### Matching a prescribed ionisation energy within a set of films with (001) faces

Which of 10 films with (001) faces has an ionisation energy of 4.595 eV, within 0.060 eV, is settled here by calculating the candidates one after another with r2SCAN in VASP 6.6.1. All calculations start from structures relaxed earlier with PBEsol.

The table below lists the band gap of each candidate, taken from earlier calculations.

```
candidate        crystal structure                     film  band gap (eV)
Li4HN(001)                       –  10 Å, Li at the surface           1.20
SiGe(001)                     C2/m          6.7 Å, H-capped           1.72
Mg2ZnO3(001)                I4/mmm                   19.0 Å           2.82
PtSb2(001)                    Pa-3                    6.5 Å           0.26
Ca3Mo3S4O8(001)                  –    8 Å, S at the surface           1.90
TiO2(001)                        –   7 Å, Ti at the surface           1.90
SnF2(001)                 P4_12_12                    8.2 Å           3.94
OsSe2(001)                    Pa-3                    5.9 Å           0.34
ZnO(001)                 rock salt                   12.8 Å           1.39
CdSb(001)                     Pbca                    4.3 Å           1.14
```

For films with (001) faces, earlier results indicate that a larger band gap usually comes with a higher ionisation energy. The search uses this as a guide.

Starting with ZnO(001), the calculation gives 5.258 eV. To bring the value down, the next candidate is CdSb(001), whose band gap is smaller at 1.14 eV. The result is 4.570 eV. Since the result is close enough to the target of 4.595 eV, this is the crystal sought, found after two runs.